For BiIO (single layer), we want a band gap of 1.40 eV (within 0.01 eV) and ask which strain along a shortest lattice vector under uniaxial stress gives it. Calculations with LDA in Quantum ESPRESSO were used to find out. The runs were limited to 0, +1, +2 and +3 %, so no other settings were available to us.

At 0 %, the result is 1.56 eV.

The value from the first run, at the extreme setting, was too high. With only one direction left to go, we moved on to +2 %. This run gave 1.40 eV.

This is close enough to 1.40 eV, and we are done after two runs.